Locating a crystal with a given band gap among crystals of space group Pm

We search 13 crystals of space group Pm for a band gap of 1.6 eV, with a tolerance of 0.1 eV, calculating one candidate at a time with PBEsol in GPAW. Earlier calculations give the formation energy of each candidate, as listed in the table below.

<table>
<tr><th>candidate</th><th>formation energy (eV/atom)</th></tr>
<tr><td>In5Cu3</td><td>0.07</td></tr>
<tr><td>Ti3TaSi4</td><td>-0.77</td></tr>
<tr><td>KCuH2O2</td><td>-0.92</td></tr>
<tr><td>Ni3RuSiGe3</td><td>-0.42</td></tr>
<tr><td>Cs4Sn4Br5Cl7</td><td>-1.44</td></tr>
<tr><td>Cu3TeSe</td><td>-0.07</td></tr>
<tr><td>HfTi2Ni2Si3</td><td>-0.51</td></tr>
<tr><td>Zn3CdSe4</td><td>-0.63</td></tr>
<tr><td>Mg7CdTe2Se2S4</td><td>-1.10</td></tr>
<tr><td>Ge2SeSO6</td><td>-1.02</td></tr>
<tr><td>Hf2TiNiSi8</td><td>-0.49</td></tr>
<tr><td>Ba3CdF8</td><td>-3.39</td></tr>
<tr><td>Cd3HgTe4</td><td>-0.32</td></tr>
</table>

Previous work on crystals of space group Pm shows that a higher formation energy mostly comes with a smaller band gap, which gives us a sensible order in which to try the candidates. First, KCuH2O2 is calculated, giving a band gap of 0.5 eV. To bring the value up, we pick a crystal with a lower formation energy: Cs4Sn4Br5Cl7, at -1.44 eV/atom. This gives 2.7 eV. A linear estimate from the last two results suggests a formation energy of about -1.18 eV/atom. Among those left, Mg7CdTe2Se2S4 is nearest, with -1.10 eV/atom. Its result is 1.6 eV. The target of 1.6 eV is met within the tolerance, so this is the crystal we wanted.